## Search over biaxial strain in the (010) plane for a target volume per atom in Ba3SrMo4O16 (P1)

At which biaxial strain in the (010) plane does Ba3SrMo4O16 (P1) reach a volume per atom of 16.11 Å³, to within 0.02 Å³? This is settled by r2SCAN calculations run in the unnamed plane-wave code. Only -0.75, 0, +0.75 and +1.5 % are available as settings for the runs.

The search starts at 0 %, which gives 16.22 Å³.

Current result is too high, and stretching a crystal usually gives it more volume. That points to −0.75 %, which comes out at 16.10 Å³.

Close enough to 16.11 Å³. Done after two runs.